**A crystal with the wanted transverse speed of sound among crystals of space group P4/mmm**

The task is to find, among 15 crystals of space group P4/mmm, one whose transverse speed of sound is 1.32 km/s, within 0.10 km/s. I calculate candidates one by one with PET-MAD-S 1.6 in UPET.

The table below lists the mean atomic mass of each candidate, which is already known.

```
candidate  mean atomic mass (u)
Pt5PbSb                   186.3
LaSc2S4Cl                  49.1
LiBi                      108.0
K2TaSbO6                   47.7
ZrSiN2                     36.8
TaNbRu6                   110.0
K2PdF4                     37.2
LaYP2                      72.4
K2PtF4                     49.9
NbAl2Ir                    84.8
Li2ClF                     17.1
NbVC2                      42.0
Al3CuRu2                   57.8
TaNbC2                     74.5
K2TaBiO6                   56.4
```

I let earlier results for crystals of space group P4/mmm guide the choice. In those, the transverse speed of sound is mostly lower where the mean atomic mass is higher. The first candidate is Li2ClF, with a transverse speed of sound of 3.66 km/s. Since the result lies above the target, I pick LiBi, whose mean atomic mass is higher at 108.0 u. It gives 1.24 km/s. This lies within the tolerance, so the search ends with this crystal after two runs.